The minimum direct gap across crystals that contain fluorine and the search for a target value

Using LDA in VASP, we calculate the minimum direct gap of 14 crystals that contain fluorine one by one until one reaches 6.9 eV within 0.2 eV. We take the crystal structures as relaxed with PBEsol and do not relax them again. The following table lists the mean atomic mass, known beforehand for every candidate.

| candidate | structure | mean atomic mass (u) |
|---|---|---|
| YOF | R-3m | 41 |
| KBe2BO3F2 | R-3c | 17 |
| NaIO2F2 | Cmcm | 37 |
| PbClF | P4/nmm | 87 |
| Ba3In2O5F2 | I4/mmm | 63 |
| CdSnF6 | R-3 | 43 |
| LaTeF | P4/nmm | 95 |
| LiZn5O3F5 | R3m | 34 |
| BaSnF6 | R-3 | 46 |
| SrCa2F6 | I4/mmm | 31 |
| CaSnF6 | R-3 | 34 |
| CsHClF | Ima2 | 47 |
| SrCdF4 | R-3m | 46 |
| SnF2 | P4_12_12 | 52 |

Among crystals that contain fluorine, a higher mean atomic mass mostly goes with a smaller minimum direct gap, according to earlier results. The search uses this to pick the next candidate. SnF2 comes first and gives 3.7 eV. The result falls short of the target. We therefore pick SrCa2F6, whose mean atomic mass is lower at 31 u, and obtain 6.9 eV. With this result the search finds its crystal and stops after two runs.